We seek a crystal with a Debye temperature of 458.56 K, within 20.00 K, among 10 crystals of space group Fm-3m that contain tungsten. Each candidate is calculated in turn with PET-OMat-S, using UPET. The table below lists the volume per atom for each candidate. These values come from earlier calculations.

| candidate | volume per atom (Å³) |
|---|---|
| Ir7W | 14.65 |
| FeW3 | 14.80 |
| CoWPb2O6 | 13.21 |
| Au7W | 17.73 |
| Rb2WCl6 | 30.11 |
| Rb2WBr6 | 35.19 |
| CrW3 | 15.12 |
| NbW7C8 | 10.60 |
| WMoO6 | 14.12 |
| Ni7W | 11.37 |

Earlier work on crystals of space group Fm-3m that contain tungsten links the volume per atom to the Debye temperature inversely. Where the volume per atom is larger, the Debye temperature mostly falls. This guides the selection. The first candidate is Au7W. Its Debye temperature comes out as 126.04 K. Since the result is too low, a candidate with a smaller volume per atom is chosen. NbW7C8 has a volume per atom of 10.60 Å³ and gives 535.76 K. A linear estimate based on the two most recent results suggests a volume per atom of about 11.94 Å³. The nearest remaining crystal is Ni7W, whose volume per atom is 11.37 Å³. It gives 434.30 K. The search ends without a match. The results so far and the rule that guided the search put the volume per atom of the wanted crystal between 10.60 Å³ and 11.37 Å³. None of the untried candidates falls in that range. The closest result was that of Ni7W, at 434.30 K.